**Search over thickness of a film with (11-20) faces for a chosen surface energy of FeNi (R-3m)**

This search sought the thickness of a film with (11-20) faces giving FeNi (R-3m) a surface energy of 2.451 J/m², within 0.007 J/m². All runs used MACE-MPA-0 with MACE. Runs were possible only at 5, 6.3, 7.5 and 8.8 Å.

At 8.8 Å, the first run gave 2.495 J/m². An initial value above the target, obtained at the limit of the range, left settings on only one side to try. Next was 7.5 Å: 2.490 J/m². The last step went the right way but not far enough, so the next run was at 6.3 Å. It gave 2.455 J/m². The tolerance was met at this point, and the search for 2.451 J/m² was complete.